Among 12 crystals that contain zinc, the search looks for one with a minimum direct gap of 1.803 eV (within 0.060 eV). Each candidate is calculated separately with r2SCAN in VASP 6.6.1. Structural relaxation was done beforehand with PBE, and the values here were calculated on those structures. The search uses the mean atomic mass of each candidate, already known and given in this table.

<table>
<tr><th>candidate</th><th>structure</th><th>mean atomic mass (u)</th></tr>
<tr><td>Zn2TeSe</td><td>P3m1</td><td>84.33</td></tr>
<tr><td>ZnSnO2</td><td>P3m1</td><td>54.02</td></tr>
<tr><td>Ta2Zn2O7</td><td>C2/m</td><td>54.97</td></tr>
<tr><td>Mg2ZnHgTe4</td><td>R3m</td><td>103.12</td></tr>
<tr><td>MgZn3Se2S2</td><td>Pm</td><td>55.31</td></tr>
<tr><td>Y3ZnTlP4</td><td>P-43m</td><td>73.37</td></tr>
<tr><td>Zn5Hg3S8</td><td>P3m1</td><td>74.07</td></tr>
<tr><td>Zn6SeS5</td><td>P3m1</td><td>52.63</td></tr>
<tr><td>Zn4HgS5</td><td>R3m</td><td>62.24</td></tr>
<tr><td>Mg4ZnSe5</td><td>C2/m</td><td>55.75</td></tr>
<tr><td>Zn3CdS4</td><td>Amm2</td><td>54.60</td></tr>
<tr><td>ZnPtF6</td><td>R-3</td><td>46.81</td></tr>
</table>

Among crystals that contain zinc, earlier results suggest that the minimum direct gap mostly falls as the mean atomic mass rises. The search uses this to choose the next candidate. First, MgZn3Se2S2 is calculated. Its minimum direct gap is 2.151 eV. To bring the result down, the search picks a crystal with a higher mean atomic mass: Zn4HgS5 (62.24 u). It gives 1.246 eV. Drawing a straight line through the last two points gives a mean atomic mass of roughly 57.97 u for the target, and the nearest remaining candidate, Mg4ZnSe5 (55.75 u), yields 1.790 eV. This is the crystal that was looked for, found after three runs.